Using PET-MAD-S 1.6 in UPET, I compute the elastic constant C12 of one candidate after another among 12 crystals of space group P-3m1 until one is at 61 GPa to within 3 GPa.

The volume per atom for every candidate is known from previous runs. Here they are:

| candidate | volume per atom (Å³) |
|---|---|
| CaCd2P2 | 22.4 |
| Ge2PbSe3 | 24.8 |
| YGe2Pb2 | 28.6 |
| In2AuSb3 | 26.7 |
| In2CuAu | 20.5 |
| Sc2GaN3 | 10.6 |
| CaPb2Sb2 | 34.0 |
| CdPb2S3 | 24.4 |
| TiAlWC | 13.6 |
| Sb3Se2S | 25.0 |
| Hf2TiC3 | 11.8 |
| Rb2LiRhBr6 | 30.0 |

From what I have seen before for crystals of space group P-3m1, the elastic constant C12 tends to fall as the volume per atom rises. I pick candidates on that basis. For CdPb2S3, the first candidate, the result is 47 GPa. To bring the value up I chose CaCd2P2, whose volume per atom of 22.4 Å³ is smaller. Its result is 40 GPa. I expected CaCd2P2 to come closer, but it moved away. The volume per atom does not tell the whole story. To bring the value up I chose TiAlWC, whose volume per atom of 13.6 Å³ is smaller. Its result is 63 GPa. This is within tolerance, so the search ends here after three runs.